**Screening films that contain silicon for a target density of states near the Fermi level**

We search 13 films that contain silicon for a crystal with a density of states near the Fermi level of 0.865 states/eV per atom, accepting deviations up to 0.020 states/eV per atom. Each candidate is calculated separately with PBEsol in GPAW.

Earlier calculations provide the mean nearest-neighbour distance for every candidate, and these values are collected in the table below.

| candidate | crystal structure | film | mean nearest-neighbour distance (Å) |
|---|---|---|---|
| Ir2RuSi6(100) | I4/mmm | 7.9 Å | 2.398 |
| Nb2MoSi6(001) | C222 | 19.6 Å | 2.546 |
| TaSiGe(001) | C2 | 20.0 Å | 2.577 |
| HfTaSi2(11-20) | R-3m | 7.3 Å | 2.526 |
| CoPtSiGe(100) | P2_1 | 8.9 Å | 2.344 |
| PdW2Si2Ge(001) | – | 12 Å, Pd at the surface | 2.583 |
| TiPtSi2(100) | Pmn2_1 | 6.0 Å | 2.491 |
| TiIrSi2(010) | Pmc2_1 | 13.9 Å | 2.396 |
| Ba3Al2Si2(100) | Immm | 8.5 Å | 2.861 |
| Ba3Ca2Si5(001) | – | 10 Å, Ca at the surface | 2.824 |
| Pd2SiGe(100) | P2_1 | 9.9 Å | 2.466 |
| NbWSi2Ge2(100) | C2/m | 4.1 Å | 2.538 |
| SnGeSiC(11-20) | P3m1 | 5.6 Å | 2.049 |

Among films that contain silicon, a larger mean nearest-neighbour distance has in earlier results mostly gone together with a higher density of states near the Fermi level. The search uses this to decide which candidate to try.

As the first candidate we take HfTaSi2(11-20). Its density of states near the Fermi level comes out at 0.539 states/eV per atom. To raise the value toward the target, a crystal with a larger mean nearest-neighbour distance is chosen next: Ba3Al2Si2(100), at 2.861 Å, which gives 0.846 states/eV per atom. The crystal therefore matches the target within the tolerance and is the one the search was looking for.